HfSiO4 (I4_1md): steering its lattice parameter a with the pressure

Which pressure brings the lattice parameter a of HfSiO4 (I4_1md) to 6.2394 Å, give or take 0.0090 Å? Runs with LDA in VASP settle it. The available runs cover 0, 5, 10, 15 and 20 GPa and nothing in between.

A first run at 0 GPa returns 6.3297 Å.

So far the result is too high, and pressure usually shortens the lattice parameters. That points the search toward 5 GPa, where the value becomes 6.2792 Å.

The last two results, joined by a straight line, suggest about 8.9 GPa. At 10 GPa, the nearest setting on offer, the value is 6.2340 Å.

The value meets the target of 6.2394 Å within the tolerance. The search is complete after three runs.